This search goes through 10 crystals of space group R32 one at a time, calculating the band gap with r2SCAN in VASP 6.6.1, until one reaches 1.942 eV within 0.200 eV. The crystal structures had been relaxed beforehand with PBE. Known values of mean atomic mass for all candidates:

| candidate | mean atomic mass (u) |
|---|---|
| LuSc2BiO6 | 56.99 |
| ScInO3 | 41.55 |
| Ca2Au3Sb3O8 | 72.77 |
| CaSc2NbO6 | 31.89 |
| LaAl2SbO6 | 41.06 |
| LaAl2BiO6 | 49.78 |
| Mn6TeSe5 | 71.01 |
| ScAlO3 | 23.99 |
| ScGaO3 | 32.54 |
| Al2GaInO6 | 33.45 |

The choice is steered by earlier results for crystals of space group R32, in which mean atomic mass and band gap mostly move in opposite directions, a higher mean atomic mass going with a smaller band gap.

A first run on Ca2Au3Sb3O8 returns a band gap of 0.000 eV.

Too low. Moving to a lower mean atomic mass, we try LuSc2BiO6 (56.99 u), which gives 2.069 eV.

That matches the target of 1.942 eV. Search closed after two runs.